Using PBE in Quantum ESPRESSO 7.5, I searched for the thickness of a film with (100) faces that brings the electron affinity of SiO2 (P4_2/mnm) to 4.268 eV, within 0.010 eV. Runs can be done at 4.2, 6.4, 8.5 and 10.6 Å and at no other setting.

I started at 8.5 Å, which gave 4.068 eV. The result lies below the target, but one run says nothing about the direction, so I added a run at 10.6 Å. That gave 4.016 eV.

The last step went the wrong way, so I tried 6.4 Å, on the other side. It gave 4.160 eV. That moved toward the target without reaching it. I continued to 4.2 Å and got 4.271 eV. Since this lies within the tolerance, no further runs were needed. The search took four runs in total.